Strain along [100] under uniaxial stress as a control parameter for the volume per atom of CaHfAl2O6 (Imm2)

The strain along [100] under uniaxial stress at which the volume per atom of CaHfAl2O6 (Imm2) reaches 10.124 Å³, within 0.010 Å³, was determined from PBEsol calculations performed with GPAW. The search is limited to the values -1.2, 0, +1.2 and +2.4 %, at which calculations can be performed.

A first run at 0 % gave 9.972 Å³. The value obtained so far was too low. Since stretching a crystal usually gives it more volume, the search moved to +1.2 %, which gave 10.043 Å³.

A straight line through the last two runs reaches the target at about +2.6 %. The nearest available setting, +2.4 %, gave 10.117 Å³. With this value, the target is reproduced within the tolerance, and the search was terminated.